The aim is to find the strain along [001] under uniaxial stress that brings the mean nearest-neighbour distance of TiO2 (P4_2/mnm) to 1.9488 Å, to within 0.0009 Å. Each run is a calculation with PBE in VASP. Calculations are available only at -2.4, -1.6, -0.8 and 0 %.

The search begins at -0.8 %, which gives 1.9543 Å.

The value found up to this point is too high. Stretching a crystal usually moves its atoms apart, so the search moves to -2.4 %, where the result is 1.9426 Å.

The last two runs, joined by a straight line, point to about -1.55 %. The nearest setting on offer is -1.6 %. It gives 1.9484 Å.

That is close enough to the target of 1.9488 Å, and the search stops here.